Among 15 point defects in crystals that contain nitrogen, we searched for one with a change in volume per atom of 2.3 % to within 0.1 %. Each candidate was calculated in turn with PBEsol as implemented in VASP.

Earlier calculations provide the distance to the site's neighbours for every candidate. These values are given in the following table.

```json
[
  {"candidate": "TaNb3N4", "crystal structure": "Cm", "defect": "C-doped, cell of 24 atoms", "mean distance to neighbours (Å)": 2.22},
  {"candidate": "HgGeN2", "crystal structure": "P3m1", "defect": "25% Li", "mean distance to neighbours (Å)": 2.03},
  {"candidate": "TiVCN", "crystal structure": "R3m", "defect": "25% O", "mean distance to neighbours (Å)": 2.19},
  {"candidate": "TaNbN2", "crystal structure": "Pmm2", "defect": "P-doped, cell of 32 atoms", "mean distance to neighbours (Å)": 2.34},
  {"candidate": "AlGa2N3", "crystal structure": "Immm", "defect": "Cd-doped, cell of 30 atoms", "mean distance to neighbours (Å)": 2.24},
  {"candidate": "TiMoN2", "crystal structure": "P-6m2", "defect": "11.1% Sb", "mean distance to neighbours (Å)": 2.27},
  {"candidate": "ZrHfN2", "crystal structure": "C2/m", "defect": "6.25% C", "mean distance to neighbours (Å)": 2.25},
  {"candidate": "WMoN2", "crystal structure": "P6_3/mmc", "defect": "12.5% Sb", "mean distance to neighbours (Å)": 2.30},
  {"candidate": "AlGaInN3", "crystal structure": "P3m1", "defect": "16.7% Ge", "mean distance to neighbours (Å)": 1.91},
  {"candidate": "AlN", "crystal structure": "P6_3/mmc", "defect": "O-doped, cell of 48 atoms", "mean distance to neighbours (Å)": 2.04},
  {"candidate": "Na3NO3", "crystal structure": "I4cm", "defect": "8.33% F", "mean distance to neighbours (Å)": 2.22},
  {"candidate": "ZrN", "crystal structure": "rock salt", "defect": "S-doped, cell of 32 atoms", "mean distance to neighbours (Å)": 2.47},
  {"candidate": "ZnSiN2", "crystal structure": "P3m1", "defect": "11.1% In, −0.75% biaxial strain in the (0001) plane", "mean distance to neighbours (Å)": 2.14},
  {"candidate": "InBSbN", "crystal structure": "P3m1", "defect": "Sn-doped, −1.2% biaxial strain in the (0001) plane, cell of 36 atoms", "mean distance to neighbours (Å)": 2.30},
  {"candidate": "Hf4CN3", "crystal structure": "R-3m", "defect": "8.33% B", "mean distance to neighbours (Å)": 2.28}
]
```

The search is guided by a trend seen in earlier results for point defects in crystals that contain nitrogen. In these, a larger distance to the site's neighbours is mostly accompanied by a larger change in volume per atom.

O-doped AlN was calculated first and gave a change in volume per atom of 0.8 %. With the result below the target, we turned to ZnSiN2 with 11.1% In, whose distance to the site's neighbours of 2.14 Å is larger. It yielded 1.1 %. The value was too low. The next candidate, C-doped TaNb3N4, has a larger distance to the site's neighbours of 2.22 Å, and it gave 0.3 %. The result for C-doped TaNb3N4 moved away from the target, against the rule of thumb. So the distance to the site's neighbours is not all that counts. Since the value was below the target, we chose a crystal with a larger distance to the site's neighbours. The choice was WMoN2 with 12.5% Sb, at 2.30 Å, which gave 2.3 %. It is therefore the crystal that was looked for. The search required four runs.